We searched for the share of Ge replaced by Sn that brings the volume per atom of GeS2 (I-42d) to 24.6 Å³ within 0.2 Å³, using PBEsol in the unnamed plane-wave code. We can run at 0, 25, 50, 75 and 100 % and at no other setting.

A first calculation at 75 % yields 26.7 Å³. Since the value is too high and one run leaves the direction open, we test 25 % and get 24.6 Å³. The result is within tolerance, which ends the search after two runs.